Which of 14 films with (110) faces has an electron affinity of 3.59 eV, within 0.10 eV? To find out, I calculated the electron affinity with revTPSS in VASP 6.6.1 for one candidate after another. Before these calculations, the crystal structures were relaxed with PBEsol. For reference, this table shows the band gap of each candidate from earlier calculations.

\begin{tabular}{lrrr}
\hline
candidate & crystal structure & film & band gap (eV) \\
\hline
CsKSe(110) & half-Heusler & 8.5 Å & 1.893 \\
CdTe(110) & zinc blende & 13.8 Å & 1.481 \\
GaAs(110) & zinc blende & 4.0 Å & 1.613 \\
In2SbAs(110) & – & 9 Å, Sb at the surface & 0.678 \\
BaTe(110) & – & 10 Å, Ba at the surface & 1.587 \\
LaSO(110) & Cmce & 5.4 Å & 2.350 \\
Zn5Se3O2(110) & – & 10 Å, O at the surface & 0.596 \\
SiGe(110) & zinc blende & 3.9 Å, H-capped & 2.208 \\
BaCdTe2(110) & – & 10 Å, Cd at the surface & 0.484 \\
Zn2SeO(110) & – & 8 Å, O at the surface & 0.681 \\
ZnSe(110) & – & 8 Å, Se at the surface & 2.171 \\
HgTe(110) & – & 12 Å, Te at the surface & 0.518 \\
TiSnS4(110) & Imma & 10.0 Å & 0.964 \\
InAlN2(110) & P4/mmm & 6.6 Å & 0.276 \\
\hline
\end{tabular}

I chose candidates using a trend from earlier results for films with (110) faces. Within this group, a larger band gap is mostly accompanied by a smaller electron affinity. First I calculated BaCdTe2(110) and got 5.23 eV. To bring the value down, I turned to a crystal with a larger band gap. That was CdTe(110), at 1.481 eV, which gave 3.80 eV. Following a straight line through the last two results leads to a band gap of about 1.627 eV. I ran GaAs(110), the nearest remaining candidate at 1.613 eV, and obtained 3.63 eV. That is the crystal I was looking for: GaAs(110), with 3.63 eV, found in three runs.